Data for BiSe (P-3m1): mean nearest-neighbour distance against biaxial strain in the (0001) plane

The biaxial strain in the (0001) plane at which the mean nearest-neighbour distance of BiSe (P-3m1) comes to 2.905 Å, within 0.001 Å, is sought. Calculations were performed with LDA in VASP 6.6.1. No settings other than -2.4, -1.6, -0.8 and 0 % were considered in the calculations.

The value obtained in the first run, at 0 %, is 2.918 Å. The next run used -0.8 %, which gave 2.911 Å. This setting was chosen on the side indicated by physics, since stretching a crystal usually moves its atoms apart and the preceding value was too high. The target is estimated at about -1.49 % by a straight line through the two latest runs. The nearest setting that can be used is -1.6 %, and it gives 2.905 Å. The deviation from the target is within the tolerance. The search was therefore closed.